### Screening crystals that contain cobalt by maximum lasting d-shell moment

We now seek, among 11 crystals that contain cobalt, a crystal with a maximum lasting d-shell moment of 0.41 μB, allowing 0.10 μB. The maximum lasting d-shell moment is obtained with PBEsol+DMFT in w2dynamics for one candidate after another. Before these calculations were made, the structures were relaxed with r2SCAN, a different method. DMFT describes the paramagnet at 600 K.

The table below lists the maximum instantaneous d-shell moment of each candidate, as known from earlier calculations.

```
candidate           max. instantaneous moment of a d shell (μB)
Al5CoPd3 (Imm2)                                            1.36
MnCoGe (P6_3/mmc)                                          3.38
CoPtF6 (R-3)                                               2.92
Mn2CoGe (F-43m)                                            3.53
CoN (zinc blende)                                          1.64
Mn4Co2SiGe (P-4m2)                                         3.26
Co2SiGe (P2_1)                                             1.34
NbCo6Mo (P4/mmm)                                           1.76
ZnCd2Co6Si3 (Cmmm)                                         1.32
TiCo3 (Cu3Au type)                                         1.62
Co2SiGe3 (Pn-3m)                                           1.31
```

Earlier results for crystals that contain cobalt show that those with a larger maximum instantaneous d-shell moment mostly have a larger maximum lasting d-shell moment. This guides the choice of the next candidate. We begin with Mn4Co2SiGe and obtain 2.98 μB. The result lies above the target. We therefore turn to a crystal with a smaller maximum instantaneous d-shell moment, namely TiCo3 (1.62 μB), and obtain 0.37 μB. This crystal is therefore the one we were looking for.